An elastic constant C11 of 37.17 GPa, within 1.00 GPa, is sought among 11 crystals that contain chlorine, calculating the candidates one by one with PET-OMAD-S in UPET.

The following table gives, for each candidate, the volume per atom obtained in earlier calculations.

| candidate | volume per atom (Å³) |
|---|---|
| Cs2GaTlCl6 (P4/mmm) | 29.9 |
| CsCl (rock salt) | 40.9 |
| Sn2SbCl (P-6m2) | 29.4 |
| KLaAsCl (R3m) | 31.0 |
| LiCl (rock salt) | 16.2 |
| Ag3BrCl2 (I4/mmm) | 21.1 |
| KCl (rock salt) | 30.4 |
| LaCl3 (P6_3/m) | 27.3 |
| NaCl (rock salt) | 22.1 |
| Mg2CdSbCl3 (P4/mmm) | 24.2 |
| RbCl (rock salt) | 35.0 |

Among crystals that contain chlorine, a larger volume per atom has mostly come with a lower elastic constant C11 in earlier results, which guides the selection.

1. Starting with Sn2SbCl, the result is 49.66 GPa.
2. Too high. Moving to a larger volume per atom, the next candidate is RbCl (35.0 Å³), which gives 37.85 GPa.

This crystal is therefore the one sought, found after two runs.